Which of 11 crystals that contain gallium has a band gap of 0.97 eV, give or take 0.06 eV? To answer this, we calculate the band gap of one candidate after another, using LDA in ABINIT 10.8.3. All calculations start from structures that were relaxed with r2SCAN in a previous step. To guide the choice, the table below lists the mean atomic mass of each candidate, which is already known.

| candidate | structure | mean atomic mass (u) |
|---|---|---|
| Sc3GaIn4N8 | P3m1 | 48.5 |
| GaP | zinc blende | 50.3 |
| Ga2InSbAs2 | Imm2 | 87.6 |
| ScAl2GaP4 | Pm | 36.6 |
| AlGa2SbP2 | P3m1 | 58.4 |
| GaInSb2N4 | Pm | 60.5 |
| Sc2AlGaO6 | Cm | 28.3 |
| GaInAg2S4 | I-42m | 66.1 |
| GaAl3As4 | P-43m | 56.3 |
| Ga2CuAsS2 | I-4m2 | 57.0 |
| ScAl4Ga2InP8 | Pm | 40.9 |

Earlier results for crystals that contain gallium show that those with a higher mean atomic mass mostly have a smaller band gap, and we use this to guide the choice of candidates.

We begin the search with Ga2InSbAs2, obtaining a band gap of 0.00 eV.

That falls short of the target, so we move to GaInAg2S4, which has a lower mean atomic mass of 66.1 u. The calculation gives 0.25 eV.

Too low. A crystal with a lower mean atomic mass should bring us closer, so we try GaP with 50.3 u, which gives 1.45 eV.

A straight line through the last two results puts the target at a mean atomic mass of about 56.6 u. Of the candidates left, GaAl3As4 is closest, at 56.3 u. It gives 0.98 eV.

That makes this crystal the one sought, and no further candidates need to be checked.